At what share of O replaced by Se does the bulk modulus of BaO (rock salt) reach 77 GPa, within 2 GPa? Calculations with PBEsol in VASP 6.6.1 answer this. The available settings are 0, 25, 75 and 100 %. No others can be computed.

Start at 25 %. This gives 58 GPa.

The result lies below the target. Which way to move is not yet clear, so a second run follows at 100 %. It gives 40 GPa.

The result moved away from the target, so we reverse and try 0 %. This gives 78 GPa.

This is within the tolerance. The search ends.

The exact value 77 GPa would fall at roughly 1.2 %, by interpolation between runs.